The density of crystals that contain arsenic: looking for a target value

The question in this section is which of 15 crystals that contain arsenic has a density of 2.469 g/cm³, to within 0.100 g/cm³. The density was calculated one candidate at a time with PBEsol in Quantum ESPRESSO. For each candidate, the known mean atomic mass is shown in the table below.

| candidate | structure | mean atomic mass (u) |
|---|---|---|
| Al4As3P | Pm | 45.46 |
| AlGa3Sb2As2 | Cm | 78.69 |
| BaSrNiAsO6 | F-43m | 45.46 |
| Cs2AuAsI6 | Fm-3m | 129.91 |
| Ga3As2N | I-4m2 | 62.17 |
| Mg2As2O7 | C2/m | 28.22 |
| Ga2In2AsP3 | R3m | 67.12 |
| GaAl3As4 | I-42m | 56.29 |
| Al6SbAs3P2 | Cm | 47.53 |
| Ca3As2O8 | R-3m | 30.62 |
| B2SbAs | P-4m2 | 54.58 |
| ZnRuAs2 | R3m | 79.07 |
| Al4SbAs2P | R3m | 51.31 |
| Li3As | P6_3/mmc | 23.94 |
| RhPbAsP | P3m1 | 104.00 |

Among crystals that contain arsenic, previous results show that the density is mostly higher where the mean atomic mass is higher, so the choice was guided by the mean atomic mass.

The calculation for ZnRuAs2, the first candidate, gives 6.241 g/cm³.

As this is too high, a crystal with a lower mean atomic mass was needed, and Li3As, at 23.94 u, gives 2.529 g/cm³.

This is close enough to 2.469 g/cm³ to meet the tolerance, so this crystal is the one that was wanted.